### La2MnAlO6 (P4/mmm): finding the pressure that gives a target lattice parameter a

The aim was a lattice parameter a of 3.8395 Å for La2MnAlO6 (P4/mmm), within 0.0040 Å, by varying the pressure. Calculations used PBE in the unnamed code. Only 0, 4, 8 and 12 GPa are available as settings for the runs.

We started at 0 GPa. This gives 3.8656 Å. It is known that pressure usually shortens the lattice parameters. The result so far was too high, so the next setting was 8 GPa. This gave 3.8143 Å. The linear estimate is 4.1 GPa. The nearest setting we can use is 4 GPa. It gives 3.8385 Å. This meets the target within the tolerance. The search required three runs.